Calculations with rev-vdW-DF2 in VASP 6.6.1 are used to find a strain along [100] under uniaxial stress for Ga3In3Se4S2 (Cm). At that setting, the minimum direct gap should equal 0.378 eV within 0.010 eV. Runs are possible at -3, -2, -1 and 0 %, and at no other setting.

The search starts at 0 %, which gives 0.513 eV.

The value from the first run is too high. That run used the outermost setting, so nothing lies further in that direction. We therefore turn to -1 %, and obtain 0.444 eV.

A straight line through the last two runs reaches the target at about -2.0 %. The nearest available setting is -2 %. It gives 0.372 eV.

The target of 0.378 eV is thus met. The search required three runs.